At what share of Ta replaced by W does the volume per atom of TaB2 (P6/mmm) reach 9.090 Å³, to within 0.020 Å³? This is answered with a series of r2SCAN calculations in VASP. Runs are possible at 0, 33.3, 66.7 and 100 % and at no other setting.

We start at 100 %, which gives 8.769 Å³.

With the first run at the limit of the range giving too low a value, the remaining settings all lie on one side of it. Of these, 33.3 % is taken next. The result is 9.048 Å³.

The last step went the right way but not far enough, so the next run is at 0 %. It gives 9.145 Å³.

The search ends without a match. Settings 0 % and 33.3 % are adjacent and bracket 9.090 Å³, yet both results fall outside the tolerance. Of the two, 33.3 % comes closest with 9.048 Å³, and linear interpolation places the target at roughly 19 %.